The question is which of 11 crystals that contain cadmium has a mean nearest-neighbour distance of 1.9426 Å, within 0.0300 Å. The mean nearest-neighbour distance is calculated with PBEsol in VASP 6.6.1, one candidate at a time. Each candidate's mean atomic mass, known beforehand, is given below.

```json
[
  {"candidate": "Cd2AgBiO4", "structure": "Pmc2_1", "mean atomic mass (u)": 75.7},
  {"candidate": "MgCd3S4", "structure": "R3m", "mean atomic mass (u)": 61.2},
  {"candidate": "HfTiCd2O6", "structure": "R3", "mean atomic mass (u)": 54.7},
  {"candidate": "Zn2Ga2CdO6", "structure": "R3m", "mean atomic mass (u)": 43.5},
  {"candidate": "CdCuAgGeTe4", "structure": "I-4", "mean atomic mass (u)": 108.4},
  {"candidate": "LiCdAg2", "structure": "Heusler", "mean atomic mass (u)": 83.8},
  {"candidate": "Cd2Co", "structure": "Fddd", "mean atomic mass (u)": 94.6},
  {"candidate": "Mg2CdSnO4", "structure": "Imm2", "mean atomic mass (u)": 43.0},
  {"candidate": "MnCd3", "structure": "P4/mmm", "mean atomic mass (u)": 98.0},
  {"candidate": "CdCo4O5", "structure": "Cm", "mean atomic mass (u)": 42.8},
  {"candidate": "Sr3Al6In2CdSb3", "structure": "P31m", "mean atomic mass (u)": 75.5}
]
```

In crystals that contain cadmium, as earlier results show, the mean nearest-neighbour distance mostly rises with the mean atomic mass, being larger where the mean atomic mass is higher, and the choice follows this. The first candidate is Cd2AgBiO4, with a mean nearest-neighbour distance of 2.1621 Å. Since the result lies above the target, the next candidate should have a lower mean atomic mass. The choice is MgCd3S4 (61.2 u), giving 2.4938 Å. Against expectation from the mean atomic mass, the result for MgCd3S4 lies further from the target. Further candidates follow. Since the result is too high, Mg2CdSnO4 is taken next, with its lower mean atomic mass of 43.0 u. It gives 2.0421 Å. Too high. Moving to a lower mean atomic mass, the next candidate is CdCo4O5 (42.8 u), which gives 1.9234 Å. This crystal matches the target, and the search ends here.